To find which of 8 crystals of space group Imm2 has a minimum direct gap of 1.999 eV within 0.060 eV, candidates are calculated singly with RPBE in SIESTA. The table lists the mean nearest-neighbour distance of each candidate from earlier calculations.

```
candidate	mean nearest-neighbour distance (Å)
Ga3SbP2	2.468
Al3Sb2As	2.590
YAlGaN3	2.120
AlGaInN3	2.107
Si3Ge	2.401
Si3Sn	2.452
Al3As2P	2.441
ScAlGaN3	2.104
```

Earlier results for crystals of space group Imm2 show that those with a larger mean nearest-neighbour distance mostly have a smaller minimum direct gap. This trend guided the choice of candidates. For Al3Sb2As, the first candidate, the minimum direct gap comes out as 1.060 eV. The result falls short of the target. Al3As2P, whose mean nearest-neighbour distance is smaller at 2.441 Å, follows and gives 1.775 eV. The last two results, joined by a straight line, point to a mean nearest-neighbour distance of about 2.394 Å. Si3Ge, at 2.401 Å, is the closest left and gives 0.679 eV. Against expectation, Si3Ge gives a value further from the target. The mean nearest-neighbour distance is not the whole story, and further candidates follow. With the value too low, the next candidate is ScAlGaN3, with a smaller mean nearest-neighbour distance (2.104 Å). It yields 2.016 eV. The search ends with this crystal, which meets the target of 1.999 eV after four runs.